For Nb (bcc), the pressure is sought at which the Fermi velocity comes to 6.24 ×10⁵ m/s (within 0.02 ×10⁵ m/s). The runs use LDA in VASP 6.6.1. The accessible settings are limited to 0, 5, 10, 15 and 20 GPa.

A first run at 0 GPa yields 5.78 ×10⁵ m/s. With the first run at the edge of the range already too low, the remaining candidates all lie on one side. The next is 10 GPa, with 6.04 ×10⁵ m/s. The last two runs give a linear estimate of about 17.7 GPa. At 20 GPa, the nearest available setting, the result is 6.25 ×10⁵ m/s. The target 6.24 ×10⁵ m/s is met within the tolerance, and the search ends.